At which pressure does Sr2HfRuO6 (P4/mmm) have a mean nearest-neighbour distance of 2.1801 Å, within 0.0020 Å? The calculations below, done with SevenNet-0 in SevenNet 0.13.0, answer this. The available settings for runs are 0, 2.5, 5 and 10 GPa, and no others.

Run one, at 5 GPa: 2.1601 Å. The value so far is too low. Since pressure usually brings the atoms closer together, the next run was 2.5 GPa, which gave 2.1703 Å.

From a straight line through the last two points, the target falls at about 0.1 GPa. At 0 GPa, the nearest setting, the result is 2.1811 Å. That is close enough to 2.1801 Å, so no further runs are needed.

Here are the runs, in the order in which they were made:

| pressure (GPa) | mean nearest-neighbour distance (Å) |
|---|---|
| 5 | 2.1601 |
| 2.5 | 2.1703 |
| 0 | 2.1811 |